Strain along [0001] under uniaxial stress as a route to a target volume per atom in NiPd5Te6 (P-3m1)

The question is at which strain along [0001] under uniaxial stress the volume per atom of NiPd5Te6 (P-3m1) reaches 21.917 Å³, within 0.008 Å³. Calculations with PBE in CP2K answer it. Calculations are available only at -2.25, -1.5, -0.75 and 0 %, so the answer must be chosen from these settings.

A first calculation at 0 % yields 22.028 Å³. It is known that stretching a crystal usually gives it more volume. The present value is too high, so the search moves to -1.5 % and obtains 21.917 Å³. The target of 21.917 Å³ is thereby reached within the tolerance, after two runs in total.